### NaCoO2 (R-3m): finding the right biaxial strain in the (0001) plane for a target volume per atom

Goal for NaCoO2 (R-3m): find the biaxial strain in the (0001) plane at which its volume per atom reaches 9.25 Å³, within 0.01 Å³. We calculate this with PET-OMAD-S in UPET. The available settings are limited to -0.5, 0, +0.5 and +1 %, and the answer must be sought among these.

Run 1 at 0 % gives 9.30 Å³.

The value so far is too high. Since stretching a crystal usually gives it more volume, the next run uses -0.5 %, which gives 9.25 Å³.

That matches 9.25 Å³ within the tolerance. Search finished.